Using MACE with MACE-MPA-0, several runs were made to find the biaxial strain in the (100) plane at which AgMo (Cmmm) has a minimum optical phonon frequency of 94 cm⁻¹, allowing a difference of 1 cm⁻¹. It should be kept in mind that runs are possible only at -2, -1, 0, +1 and +2 %.

Starting at 0 %, the calculated value is 82 cm⁻¹. Because the result is too low and the direction is not yet known, a second run is made at +2 %. This gives 70 cm⁻¹. The last two results suggest, using a straight line, that the target lies at about -2.0 %. The run at -2 %, the nearest available setting, gives 94 cm⁻¹. This is within the tolerance of the target, so the search ends here.